## Control of mean nearest-neighbour distance in NiRuGe2 (Pmn2_1) by biaxial strain in the (010) plane

At which biaxial strain in the (010) plane does the mean nearest-neighbour distance of NiRuGe2 (Pmn2_1) come to 2.4018 Å, within 0.0006 Å? Calculations with PET-OMat-S+D3(BJ), performed in UPET, are used to answer this. Only the following settings can be evaluated: -3, -2, -1 and 0 %.

The first run, at 0 %, gives 2.4073 Å. With the result too high, the next setting is chosen on the side indicated by physics: stretching a crystal usually moves its atoms apart. The run at -1 % returns 2.4018 Å. The target of 2.4018 Å is met at -1 %, with 2.4018 Å, after two runs.